My goal was to find, among 11 films with (100) faces, one whose ionisation energy comes to 5.259 eV within 0.100 eV. I ran r2SCAN calculations in GPAW 26.7.0 for one candidate at a time. For each candidate, the band gap is known from calculations done before:

\begin{tabular}{lrrr}
\hline
candidate & crystal structure & film & band gap (eV) \\
\hline
In2AsN(100) & Pmn2\_1 & 7.8 Å & 1.027 \\
RbKS3(100) & Cmc2\_1 & 11.0 Å & 1.726 \\
Ag3PSe4(100) & Pmn2\_1 & 7.8 Å & 1.748 \\
SiGe3(100) & C2/m & 19.5 Å, H-capped & 0.899 \\
Al2B3As5(100) & C2 & 8.2 Å & 0.875 \\
HfTiO4(100) & Pmma & 3.9 Å & 3.181 \\
KH2N(100) & P4\_2/ncm & 9.9 Å & 2.552 \\
LiC(100) & Immm & 5.4 Å & 3.827 \\
CdBiS2Br(100) & C2/m & 19.9 Å & 1.093 \\
HfO2(100) & rutile & 12.0 Å & 4.612 \\
ZrGeO4(100) & Cmmm & 13.1 Å & 1.599 \\
\hline
\end{tabular}

The choice was guided by earlier results on films with (100) faces: those with a larger band gap mostly also have a higher ionisation energy.

For Ag3PSe4(100), my first calculation, I got 5.649 eV.

The result exceeded the target, and a candidate with a smaller band gap was chosen, ZrGeO4(100) at 1.599 eV. This gave 8.094 eV.

ZrGeO4(100) went the wrong way, contrary to what I expected from its band gap. So band gap is only part of the picture, and I continued. The next candidate, SiGe3(100), has a smaller band gap, namely 0.899 eV, since the last result was too high. Its value is 4.544 eV.

From a linear estimate based on the last two results, the target should be near a band gap of 1.040 eV. The closest remaining candidate is In2AsN(100), at 1.027 eV, which gave 5.328 eV.

So this one fits, and I did not need to look further.